The pressure needed for a chosen minimum direct gap in Bi2TeO6 (Cmce)

The question is at which pressure the minimum direct gap of Bi2TeO6 (Cmce) reaches 1.62 eV, within 0.01 eV. We answer it with LDA calculations in GPAW 26.7.0. Before these calculations, the structures had been relaxed with r2SCAN. The available runs are at 0, 3, 6 and 9 GPa only.

Run one, at 0 GPa: 1.46 eV. The first run used a setting at the end of the range. Its result was too low. Only settings on one side remain. The next run uses 3 GPa. It gives 1.54 eV. The linear estimate from the last two runs is about 6.0 GPa. The nearest setting we can use is 6 GPa: 1.62 eV. That lands within the tolerance around the target 1.62 eV, and we stop.